# Matching a target volume per atom within a set of crystals of three elements

Using CHGNet 0.3.0 in the chgnet package, we work through 12 crystals of three elements, one at a time, in search of a volume per atom of 12.38 Å³ within 0.60 Å³. The mean atomic mass of each candidate is already known and appears in the following table.

| candidate | structure | mean atomic mass (u) |
|---|---|---|
| GaAlAs2 | Cm | 61.6 |
| NaNbO3 | R-3 | 32.8 |
| Ga2PN | R3m | 46.1 |
| TaNbO5 | P2_1/m | 50.6 |
| AlMoGe | P3_212 | 65.2 |
| HfSiO4 | Cmmm | 45.1 |
| Al2AsP | P-4m2 | 40.0 |
| HfSiO4 | F-43m | 45.1 |
| VSnO4 | I4_1md | 38.9 |
| Cd2TeSe | R3m | 107.8 |
| Li4HN | I4_1/a | 7.1 |
| GaAl3N4 | Pm-3m | 25.8 |

Earlier results for crystals of three elements show that those with a higher mean atomic mass mostly have a larger volume per atom. This guides the choice of candidates. The search starts at GaAlAs2, whose volume per atom is 23.69 Å³. Since the result is too high, the next candidate has a lower mean atomic mass. We choose NaNbO3 (32.8 u) and obtain 13.55 Å³. A linear estimate from the last two results places the target near a mean atomic mass of 29.5 u. The nearest remaining candidate is GaAl3N4 (25.8 u), which yields 8.80 Å³. None of the untried candidates has a mean atomic mass between 25.8 u and 32.8 u, the range in which the results so far and the search rule place the wanted crystal. The search therefore ends after three runs without finding it. The closest value belongs to NaNbO3, at 13.55 Å³.